Which of 13 crystals that contain gallium has a band gap of 0.9 eV, to within 0.1 eV? To answer this, the band gap is calculated candidate by candidate with PW91, using PySCF. As a preliminary step, the crystal structures had been relaxed with PBEsol, and these structures were then used unchanged.

The following table lists the mean atomic mass of each candidate, which is already known.

```
candidate,mean atomic mass (u)
GaAs (wurtzite),72
Ga2In2SbAs3 (Pmm2),89
Sr2GaBiO6 (Fm-3m),55
Ga3AlAs4 (P3m1),67
GaBi (zinc blende),139
GaCuTe2 (I-42d),97
AlGa3As2P2 (P3m1),56
GaAlAs2 (P-4m2),62
GaP (zinc blende),50
Al3GaO6 (R3),25
AlGa3P4 (Pmm2),45
Sr2GaSbO6 (Fm-3m),46
CaGaAgSb2 (P3m1),92
```

Earlier results for crystals that contain gallium show that those with a higher mean atomic mass mostly have a smaller band gap, and this guides the choice of the next candidate.

1. The first candidate is CaGaAgSb2, for which the band gap comes out as 0.0 eV.
2. To raise the value toward the target, a crystal with a lower mean atomic mass is chosen next: GaAs, at 72 u, which gives 0.4 eV.
3. The straight line through the last two results hits the target near 47 u in mean atomic mass. Of the crystals left, Sr2GaSbO6 is nearest, with 46 u. It comes out at 0.9 eV.

With this value inside the tolerance, the crystal sought has been found, and the search ends after three runs.